The biaxial strain in the (001) plane at which the mean nearest-neighbour distance of Ru2P (Pnma) reaches 2.2791 Å, within 0.0007 Å, is sought by calculations with PBEsol in Quantum ESPRESSO 7.5. Runs are restricted to -1, -0.5, 0, +0.5 and +1 %.

The initial calculation is performed at 0 % and yields 2.2712 Å. A second run at -0.5 % is needed, because the first value is too low and one run gives no direction. It yields 2.2750 Å. A linear estimate from the last two runs places the target at about -1.04 %. The run is made at -1 %, the nearest available setting, and gives 2.2790 Å. The result at -1 %, 2.2790 Å, is within the tolerance, so -1 % is taken as the answer.